Here is how I searched 12 crystals of space group R-3m for a maximum zone-centre phonon frequency without LO shift of 1561.8 cm⁻¹, to within 10.0 cm⁻¹. Each candidate was calculated separately with rVV10 in VASP 6.6.1.

Here is the mean nearest-neighbour distance for each candidate, taken from earlier calculations:

| candidate | mean nearest-neighbour distance (Å) |
|---|---|
| CoCl2 | 2.453 |
| C | 1.427 |
| ZrGeN2 | 2.320 |
| CdCl2 | 2.683 |
| Bi2Sb2S3 | 2.871 |
| MgSc2Se4 | 2.572 |
| MgAl2Se4 | 2.432 |
| GeSnN2 | 2.342 |
| Sb2As2S3 | 2.712 |
| MgGa2Se4 | 2.465 |
| PbSb2Te2S2 | 3.006 |
| HfGeN2 | 2.302 |

From what we already know about crystals of space group R-3m, a lower maximum zone-centre phonon frequency without LO shift usually comes with a larger mean nearest-neighbour distance. That guided the next pick.

1. For GeSnN2, my first calculation, I got 436.1 cm⁻¹.
2. Too low. Next I took C, whose mean nearest-neighbour distance is smaller (1.427 Å), and got 1563.7 cm⁻¹.

So this one fits, and I did not need to look further.